# Locating a target minimum direct gap within crystals that contain bismuth

The minimum direct gap of 11 crystals that contain bismuth is computed candidate by candidate at the PBE level in VASP until a value of 1.77 eV within 0.06 eV is obtained.

The volume per atom of each candidate, as known from earlier calculations, is listed in the following table.

```
candidate,structure,volume per atom (Å³)
Ba6Na2BiSbO12,R-3,17.6
AlBiO3,I4/mcm,11.0
CuBiO2,P3m1,16.7
CaBi2O4,R3m,17.8
NaBiO2,P4mm,16.7
BiSbTe3,Pmc2_1,36.9
BiVO4,I4_1/a,13.1
Ca4BiAsO,I4mm,25.4
Bi2SeO2,I4/mmm,19.1
CaBi2O4,spinel,17.9
LiBiSe2,P4mm,25.8
```

Candidates are selected on the basis that, for crystals that contain bismuth, earlier results mostly link a larger volume per atom with a smaller minimum direct gap.

1. The search begins with CaBi2O4 (R3m), for which a minimum direct gap of 2.15 eV is calculated.
2. As the result is too high, Bi2SeO2 is calculated next, its volume per atom of 19.1 Å³ being larger. It yields 1.31 eV.
3. A smaller volume per atom is sought next because the value is too low, and CaBi2O4 (spinel), with a volume per atom of 17.9 Å³, gives 1.80 eV.

The target of 1.77 eV is thus met by this crystal, and no further candidates were examined.